Which of 13 crystals of space group I-4 has a band gap of 1.04 eV, within 0.10 eV? The band gap is calculated with HSE06 in the unnamed plane-wave code for one candidate at a time. The structures used here had been relaxed beforehand with r2SCAN.

For every candidate the mean atomic mass is already known, as listed below.

```
candidate   mean atomic mass (u)
GaAgSnS4                   60.65
ZnCu2GeSe4                 72.62
Sc2TaVO8                   37.48
AlAgSiS4                   41.60
Sr2SiGeN4                  41.50
In2CuAuS4                  77.30
Al2CuAuS4                  55.34
Ga2CuAuS4                  66.03
Cd2SiGeN4                  47.70
HfTiGe2O8                  41.63
MgCdSi2P4                  39.60
Cu2ZnSnS4                  54.93
Hg2GeSnAs4                111.53
```

Among crystals of space group I-4, a higher mean atomic mass has mostly gone with a smaller band gap in earlier results, and this guides the search. To begin with, GaAgSnS4 is calculated and yields 2.60 eV. That is too high, so a crystal with a higher mean atomic mass comes next: In2CuAuS4, whose mean atomic mass is 77.30 u. It gives 0.82 eV. Linear estimation from the last two results suggests a mean atomic mass of about 75.24 u. Nearest among those left is ZnCu2GeSe4, with 72.62 u, which gives 1.05 eV. The crystal thus meets the target within the tolerance, and the search ended.